At what strain along [001] under uniaxial stress does the uniaxial stress of Ti4Ta3VC8 (C2/m) come to 5.91 GPa, within 1.00 GPa? This is answered by calculations with r2SCAN, carried out in VASP. The data set contains runs for -2.4, -1.2, +1.2 and +2.4 %, and for no other settings.

A first run is made at −1.2 %. It gives −6.20 GPa. So far the value is too low. It is known that more stretching needs more tensile stress. This points to +2.4 % as the next setting, and the run there gives 11.51 GPa. The last two runs define a straight line that meets the target at about +1.3 %. The nearest setting available is +1.2 %, where the calculation gives 5.89 GPa. That lies close enough to the target of 5.91 GPa, so no further runs are needed.